Question: at which strain along [100] under uniaxial stress does the minimum direct gap of ZrSi2O6 (C2) reach 5.310 eV, within 0.004 eV? The answer is obtained from PBE calculations in ABINIT. Calculations are available only at -2, -1, 0, +1 and +2 %.

Run 1: 0 %, result 5.375 eV. Above target, direction unknown. A second run at −2 % gives 5.391 eV.

Wrong direction. Reversing to +1 % yields 5.348 eV. Right direction, insufficient step. Continuing to +2 % gives 5.311 eV. This is within the tolerance of the target, and the search ends.